Among 12 indium vacancies in crystals that contain arsenic, a crystal with a defect formation energy of 2.65 eV, within 0.06 eV, was sought. The defect formation energy was calculated for one candidate at a time with PET-MAD-S 1.6 in UPET.

Values of the outward shift of the neighbours from earlier calculations are collected below for all candidates.

```
candidate	crystal structure	defect	mean outward shift of neighbours (Å)
AlIn4As4P	Cm	In vacancy (site 1 of 4), cell of 29 atoms	-0.26
AlGaIn2Sb2As2	Pmm2	In vacancy, cell of 31 atoms	-0.34
AlIn5As6	Cm	In vacancy (site 2 of 5), cell of 35 atoms	-0.28
In4AsN3	P-43m	In vacancy, cell of 31 atoms	-0.79
Ga4In3Sb6As	Cm	In vacancy (site 2 of 3), cell of 27 atoms	-0.33
In6SbAs4P	Pm	In vacancy (next to 2 As and 2 P), cell of 23 atoms	-0.17
In4SbAs2P	Amm2	In vacancy (next to 2 As and 2 P), cell of 31 atoms	-0.14
AlInSbAs	R3m	In vacancy, cell of 27 atoms	-0.44
Ga2InAs3	Imm2	In vacancy, cell of 29 atoms	-0.31
In3AsP2	P-3m1	In vacancy (next to 3 As and 3 P), cell of 23 atoms	0.08
In6As5P	Cm	In vacancy (site 5 of 6), cell of 35 atoms	-0.28
AlGaInAs3	Pmm2	In vacancy (site 1 of 2), cell of 23 atoms	-0.21
```

For indium vacancies in crystals that contain arsenic, earlier results indicate that the defect formation energy tends to be higher when the outward shift of the neighbours is larger. This was used to select the next candidate.

First, the In vacancy in AlIn4As4P was calculated. The result is 3.94 eV.

The result is too high. The next candidate, the In vacancy in In4AsN3, has a smaller outward shift of the neighbours (-0.79 Å) and gives 2.34 eV.

The result is too low. The next candidate, the In vacancy in AlInSbAs, has a larger outward shift of the neighbours (-0.44 Å) and gives 1.75 eV.

The In vacancy in AlInSbAs moved the result away from the target. The outward shift of the neighbours thus does not fully govern the outcome, and the search was continued. To raise the result, a candidate with a larger outward shift of the neighbours was selected: the In vacancy in AlIn5As6, with -0.28 Å. It gives 3.89 eV.

From a straight line through the previous two results, the target corresponds to an outward shift of the neighbours of about -0.37 Å. The In vacancy in AlGaIn2Sb2As2, at -0.34 Å, is nearest among those left. Its result is 2.40 eV.

The linear estimate from the last two results is an outward shift of the neighbours of about -0.33 Å. The closest remaining candidate is the In vacancy in Ga4In3Sb6As, with -0.33 Å, and it yields 2.64 eV.

This crystal meets the criterion, and the search stops here.